The lattice parameter a of ZnH6C2 (P2_1/c) as a function of pressure, and where it meets the target

The aim here is a lattice parameter a of 6.4881 Å for ZnH6C2 (P2_1/c), accurate to 0.0200 Å, and the setting to vary is the pressure. All runs use r2SCAN+D3(BJ) in the unnamed plane-wave code. We should keep in mind that runs can only be made at the following settings: 0, 0.5, 1 and 2 GPa.

We begin at 0 GPa and obtain 6.9054 Å. The value so far is too high. Since pressure usually shortens the lattice parameters, the next setting should lie on the side this indicates, and so we take 1 GPa, which gives 6.6542 Å.

A straight line through the last two runs reaches the target at about 1.66 GPa. The nearest available setting is 2 GPa, and it gives 6.4914 Å. This result is within the tolerance, so the search is finished.

It helps to have the runs side by side, so here they are in the order in which they were performed.

```
pressure (GPa),a (Å)
0,6.9054
1,6.6542
2,6.4914
```